The goal is to find the biaxial strain in the (001) plane that brings the volume per atom of SiGeN2O (Cm) to 12.94 Å³, with a tolerance of 0.01 Å³. Each run is a PBE+D3(BJ) calculation in VASP 6.6.1. Keep in mind that runs exist for -1.5, -1, -0.5 and 0 % only.

The first run, at -1.5 %, gives 12.66 Å³. At this point the result is too low, and stretching a crystal usually gives it more volume. The search therefore continues with -1 %, which yields 12.75 Å³. Fitting a straight line through the last two runs gives about +0.06 % for the target. The next run is therefore at 0 %, the nearest available setting, and gives 12.94 Å³. That meets the target of 12.94 Å³ within the tolerance, and the search ends.

Here are all of these runs together, in the order we carried them out.

| strain (%) | volume per atom (Å³) |
|---|---|
| -1.5 | 12.66 |
| -1 | 12.75 |
| 0 | 12.94 |